At what biaxial strain in the (010) plane does the in-plane stress of TeSe5 (C2) reach 1.24 GPa, to within 0.30 GPa? Calculations with LDA in CP2K answer the question. Any answer has to come from a short list, since runs are available at -3, -1.5, +1.5 and +3 % and nowhere in between.

A first calculation at -3 % comes out at -3.00 GPa.

Because more stretching needs more tensile stress, a value that is too low points towards +1.5 %. Running that setting yields 1.25 GPa.

That lies within the tolerance, and no further runs are needed.

Exactly 1.24 GPa would come at roughly +1.49 %, to judge by interpolating between the runs.